# AlN (wurtzite): setting the longitudinal speed of sound by share of Al replaced by Sc

Sought here is the share of Al replaced by Sc that gives AlN (wurtzite) a longitudinal speed of sound of 9.849 km/s within 0.200 km/s. The values come from PBEsol in Quantum ESPRESSO 7.5. At settings other than 0, 25, 50 and 75 %, no runs can be done.

First run: 75 %, giving 8.649 km/s. Too low: that was the outcome of the first run, made at the end of the available range. With the search now confined to one side, 25 % is tried next and gives 9.307 km/s. Still short of the target, so the search continues to 0 %: 10.543 km/s. Neither 0 % nor 25 % hits the target of 9.849 km/s within the tolerance, although the two neighbouring settings bracket it. With 9.307 km/s, 25 % comes closest. On a straight line between their results, the target falls at about 14 %.